Target: a band gap of 0.948 eV ± 0.100 eV, sought among 10 crystals of three elements. Each candidate is a separate HSE06@PBE calculation in GPAW. All structures were relaxed with r2SCAN in an earlier step, and were not relaxed again for these calculations. The table below gives the known mean atomic mass for every candidate.

| candidate | structure | mean atomic mass (u) |
|---|---|---|
| K4HgP2 | R-3m | 59.85 |
| Zr3SiO8 | Immm | 35.81 |
| AlInP2 | P-4m2 | 50.94 |
| TlBiS2 | R-3m | 119.37 |
| MgHgSe2 | R3m | 95.71 |
| SrHgO2 | R-3m | 80.05 |
| AlIn3O6 | R3 | 46.74 |
| SrCaS2 | P4/mmm | 47.95 |
| AlBiO3 | cubic perovskite | 56.79 |
| B5As2P3 | C2 | 29.68 |

Earlier work on crystals of three elements suggests that their mean atomic masses and band gaps mostly move in opposite directions, a higher mean atomic mass going with a smaller band gap. That guided the selection here. First candidate: SrCaS2, 3.569 eV. The value is above the target, so TlBiS2 is chosen for its higher mean atomic mass of 119.37 u. Its result is 0.881 eV. The search ends with this crystal, whose result is within the tolerance.